The search covers 14 crystals of space group P-3m1, with the aim of finding a volume per atom of 9.239 Å³ (tolerance 0.800 Å³). Candidates were calculated one after another with rev-vdW-DF2 in CP2K 2026.2. The mean atomic mass of each candidate, known beforehand, is listed below.

| candidate | mean atomic mass (u) |
|---|---|
| YAl5N6 | 25.7 |
| SbTe | 124.7 |
| Zr2SiN3 | 42.1 |
| SrZn2P2 | 56.1 |
| Ga2Ge2Se5 | 75.5 |
| SrMg2Sb2 | 76.0 |
| HfSn3S8 | 65.9 |
| TiSeS | 53.0 |
| HfPtSe2S2 | 99.3 |
| Sc4GeTe7 | 95.5 |
| Ti3Al2W3C4 | 66.4 |
| CaMg2Sb2 | 66.4 |
| Hf3TiS8 | 70.0 |
| PtGe2Se2S4 | 69.6 |

The choice of candidates relied on earlier results for crystals of space group P-3m1, in which the volume per atom is mostly larger where the mean atomic mass is higher. For Sc4GeTe7, the first candidate, the calculated volume per atom is 29.779 Å³. This is above the target, so a crystal with a lower mean atomic mass was chosen next: YAl5N6, whose mean atomic mass is 25.7 u. It gives 9.417 Å³. With this result within the tolerance, the search is complete. It required two runs.